The aim was to find, among 8 crystals of space group Im-3, one whose density is 6.511 g/cm³ to within 0.200 g/cm³. I used PBEsol in GPAW and calculated one candidate at a time. The known mean atomic mass of the candidates is as follows.

| candidate | mean atomic mass (u) |
|---|---|
| LaRu4As12 | 85 |
| LaRu4P12 | 54 |
| YOs4P12 | 72 |
| TiAl12 | 29 |
| LaOs4P12 | 75 |
| LaRu4Sb12 | 118 |
| LaFe4P12 | 43 |
| TaAl12 | 39 |

I relied on a trend seen in earlier results for crystals of space group Im-3: where the mean atomic mass is higher, the density is mostly higher as well.

For the first candidate, TaAl12, the density is 3.789 g/cm³.

The result lies below the target, so the next candidate was LaOs4P12, with a higher mean atomic mass of 75 u. Its result is 8.038 g/cm³.

A straight line through the last two results puts the target at a mean atomic mass of about 62 u. Of the remaining candidates, LaRu4P12 comes nearest, at 54 u. It gives 5.853 g/cm³.

That is too low, so I turned next to a crystal with a higher mean atomic mass: YOs4P12, whose mean atomic mass is 72 u. It gives 7.801 g/cm³.

I made four runs in total and did not find the crystal I was looking for. By the rule behind the search and the values obtained, its mean atomic mass should lie between 54 u and 72 u. None of the candidates left untried falls in that window. The nearest value came from LaRu4P12, with 5.853 g/cm³.